**Finding a crystal with a given shear modulus among crystals of space group P31m that contain nitrogen**

r2SCAN calculations in the unnamed code, done one candidate at a time, are used to find which of 13 crystals of space group P31m that contain nitrogen has a shear modulus within 2.0 GPa of 62.4 GPa. For each candidate, the formation energy is available from earlier calculations:

\begin{tabular}{lr}
\hline
candidate & formation energy (eV/atom) \\
\hline
Ga6P5N & -0.47 \\
Al6AsN5 & -1.29 \\
Ga6PN5 & -0.51 \\
Al2GaIn3N6 & -0.59 \\
AlGa2In3N6 & -0.44 \\
Al2Ga3InN6 & -0.88 \\
AlIn5N6 & -0.34 \\
GaIn5N6 & -0.18 \\
Ga2InB3P3N3 & -0.42 \\
Al3Ga2InN6 & -1.01 \\
In6AsN5 & -0.06 \\
In5BN6 & -0.12 \\
Al3GaIn2N6 & -0.88 \\
\hline
\end{tabular}

We can use a trend from earlier results for crystals of space group P31m that contain nitrogen: those with a higher formation energy mostly show a lower shear modulus. We start with Al2GaIn3N6, which gives 78.9 GPa. The value is too high. AlIn5N6, whose formation energy is higher at -0.34 eV/atom, comes next and gives 65.8 GPa. From a straight line through the two most recent results, the target corresponds to a formation energy of about -0.28 eV/atom. The closest remaining crystal is GaIn5N6 (-0.18 eV/atom), with a result of 63.4 GPa. This crystal therefore meets the target of 62.4 GPa, and the search is complete.